Finding the pressure that gives Au2SiP2 (Cmcm) a chosen lattice parameter a

At which pressure does the lattice parameter a of Au2SiP2 (Cmcm) come to 3.11 Å, within 0.01 Å? We determine this with r2SCAN in the unnamed plane-wave code. Only the settings 0, 1.5, 3 and 4.5 GPa are open to calculation.

We start at 0 GPa and obtain 3.16 Å. So far the result is too high, and pressure usually shortens the lattice parameters. The search therefore continues with 3 GPa and obtains 3.11 Å. The result meets the target within the tolerance, and the search stops after two runs.